### Finding the strain along [001] under uniaxial stress that gives ZrTa2 (I4/mmm) a target uniaxial stress

Which strain along [001] under uniaxial stress brings the uniaxial stress of ZrTa2 (I4/mmm) to -2.0 GPa, within 0.4 GPa? The answer is sought with LDA in GPAW 26.7.0. Calculations are available only at the following settings: -3, -1.5, +1.5 and +3 %.

The search begins at +1.5 %, with a result of 2.0 GPa.

So far the result is too high. It is known that more stretching needs more tensile stress. The search therefore continues with -1.5 % and obtains -2.0 GPa.

Here the result meets the tolerance, and the search ends.